Which of 8 sheets that contain tin has a minimum direct gap of 3.42 eV, within 0.10 eV? I calculate the minimum direct gap with LDA in CP2K, one candidate at a time.

From earlier calculations I already have the mean nearest-neighbour distance for every candidate:

```
candidate                   form  mean nearest-neighbour distance (Å)
HgSnS2              single layer                               2.5303
ZrTiSnS6            single layer                               2.4350
SnF4                    4 layers                               1.9303
GeSn3Se8            single layer                               2.6096
SnO2                single layer                               2.0786
SnS2       turned 180°, S over S                               2.5500
ZnSn3O4             single layer                               2.0689
ZnSnSe2             single layer                               2.5272
```

For sheets that contain tin, earlier results link a larger mean nearest-neighbour distance to a lower value of minimum direct gap in most cases. I pick candidates with this in mind.

First I calculate SnO2 and get 3.25 eV.

Below the target. A crystal with a smaller mean nearest-neighbour distance comes next, ZnSn3O4 with 2.0689 Å, giving 2.74 eV.

With ZnSn3O4 the result went the wrong way, which shows that the mean nearest-neighbour distance is not the only factor. I carry on. Because the value is below the target, SnF4 is tried next, since its mean nearest-neighbour distance of 1.9303 Å is smaller. It returns 3.40 eV.

The result lies within the tolerance, so this crystal is the one sought.